### Screening crystals of space group R3m that contain tellurium for a given mean nearest-neighbour distance

Using PBE in VASP, we calculate the mean nearest-neighbour distance of 15 crystals of space group R3m that contain tellurium one by one until a value of 3.0038 Å, within 0.0200 Å, is found. The mean atomic mass, known beforehand for all candidates, is given in the table below.

```
candidate    mean atomic mass (u)
CdGeTeSe                     97.9
MgCdTeS                      74.1
VSn3TeS7                     63.3
BeCd2Hg2Te5                 127.3
MnZnTe2                      93.9
Zn3PbTe2Se2                 102.1
Zn2TeSe                      84.3
Mg2Zn5Te6S                   83.8
ZnCd3TeSe3                   95.9
Hg2TeSe                     151.9
CdSnTe3                     122.8
NaYTeSe                      79.6
Mn2TeSe                      79.1
SnPbTeSe                    133.1
Cd2TeSe                     107.8
```

For crystals of space group R3m that contain tellurium, earlier results indicate that the mean nearest-neighbour distance is mostly larger where the mean atomic mass is higher. This trend guides the search. The first candidate is Mg2Zn5Te6S, with a calculated mean nearest-neighbour distance of 2.6351 Å. The value is too low. We therefore turn to SnPbTeSe, whose mean atomic mass is higher at 133.1 u, and obtain 3.0985 Å. Drawing a straight line through the last two points gives a mean atomic mass of about 123.0 u for the target. CdSnTe3, with 122.8 u, is the nearest of those left and gives 3.0068 Å. This crystal is therefore the one sought, found after three runs.